This entry records the search for the pressure at which the minimum direct gap of N2O (Pnma) reaches 11.6 eV, within 0.1 eV. Each run is a DD-RSH-CAM calculation performed in VASP 6.6.1. The calculations start from structures that had already been relaxed at the HSE06+D3 level. Calculations are available only at the following settings: 0, 1, 2 and 4 GPa.

The first run, at 2 GPa, gives 10.9 eV. The result lies below the target. To establish the direction of the trend, a second run is performed at 0 GPa, with the result 11.5 eV. This is close enough to the target of 11.6 eV to satisfy the tolerance. The search therefore ends, having required two runs.